The biaxial strain in the (0001) plane is sought at which the volume per atom of GeC (R-3m) comes to 12.86 Å³, to within 0.05 Å³. Runs use PBEsol with GPAW. The answer is limited to the computed settings, which are -2.4, -1.2, 0, +1.2 and +2.4 %.

The first run, at 0 %, gives 12.34 Å³.

So far the value is too low. It is known that stretching a crystal usually gives it more volume. Accordingly +1.2 % is tried next and yields 12.61 Å³.

The last two results, joined by a straight line, point to about +2.3 %. At +2.4 %, the nearest setting, the result is 12.88 Å³.

This is within the tolerance of the target, and the search ends after three runs.